### Which of the crystals that contain oxygen has the wanted elastic constant C44

The task is to find, among 11 crystals that contain oxygen, a crystal with an elastic constant C44 of 78 GPa. The tolerance is 3 GPa. The calculations use PBE in GPAW, one candidate at a time.

The following table lists the volume per atom of the candidates. Each value is taken from earlier calculations.

| candidate | structure | volume per atom (Å³) |
|---|---|---|
| BaTaO3 | cubic perovskite | 14.1 |
| Ba2YNbO6 | Fm-3m | 15.4 |
| HfSnO3 | cubic perovskite | 14.3 |
| KHf2BiO6 | P4/mmm | 14.2 |
| Sr2TiSnO6 | Fm-3m | 13.0 |
| HgO | rock salt | 15.0 |
| CsRbCl2O6 | R3m | 21.3 |
| LaTiBiO6 | P312 | 14.7 |
| AlCuO2 | R-3m | 10.3 |
| Ba2TiPbO6 | Fm-3m | 14.6 |
| CrPbO3 | cubic perovskite | 11.7 |

Within crystals that contain oxygen, crystals with a larger volume per atom mostly show a lower elastic constant C44. This comes from earlier results. It guides which candidate we try.

We start with KHf2BiO6. The calculation gives 67 GPa.

Since the result is too low, the next candidate has a smaller volume per atom. It is Sr2TiSnO6, whose volume per atom is 13.0 Å³. The calculation gives 90 GPa.

A linear estimate from the last two results points to a volume per atom of about 13.6 Å³. The closest remaining candidate is BaTaO3, with 14.1 Å³. Its result is 77 GPa.

The result lies within the tolerance. So this is the crystal sought.